## Search for the biaxial strain in the (0001) plane that gives AlAg (WC type) a target volume per atom

At which biaxial strain in the (0001) plane does AlAg (WC type) have a volume per atom of 15.877 Å³? A deviation of up to 0.030 Å³ is accepted. The search uses PBEsol calculations run in GPAW. The set of accessible settings is limited to -2, -1, 0, +1 and +2 %.

A first run at 0 % gives 16.207 Å³. Status: the value is too high. Known relation: stretching a crystal usually gives it more volume. Next setting: -2 %. Result: 15.887 Å³. The setting -2 % gives 15.887 Å³. The target is met after two runs.